### Searching crystals that contain zinc for a given effective hole mass

We want to find, among 13 crystals that contain zinc, a crystal with an effective hole mass of 0.40 mₑ, allowing 0.05 mₑ either way. The effective hole mass is calculated one candidate after another with LDA in GPAW 26.7.0. The table below lists, for each candidate, the band gap obtained in earlier calculations.

| candidate | structure | band gap (eV) |
|---|---|---|
| ZnAlGaS4 | I-4 | 2.786 |
| ZnTe | zinc blende | 1.336 |
| ZnAl2Te4 | I-4 | 1.461 |
| Zn6TeSe5 | R3 | 1.179 |
| ZnAlBS4 | I-4 | 2.807 |
| ZnCu2SiSe4 | I-42m | 0.420 |
| Ta2Zn4O9 | P-3c1 | 2.909 |
| MgSc4ZnO8 | F-43m | 3.627 |
| Zn6Te3SeS2 | Cm | 0.936 |
| CaZnO2 | P-4m2 | 1.746 |
| ZnCdSi2As4 | I-4 | 0.890 |
| Zn2BeS3 | Imm2 | 2.844 |
| ZnS | wurtzite | 2.221 |

Earlier results for crystals that contain zinc show that those with a larger band gap mostly have a larger effective hole mass, and we use this to guide the choice among the candidates.

Beginning with MgSc4ZnO8, we find 1.07 mₑ.

We are above the target and therefore move to a smaller band gap. For ZnS, at 2.221 eV, we find 0.43 mₑ.

The result meets the condition, so this is the crystal sought, found after two runs.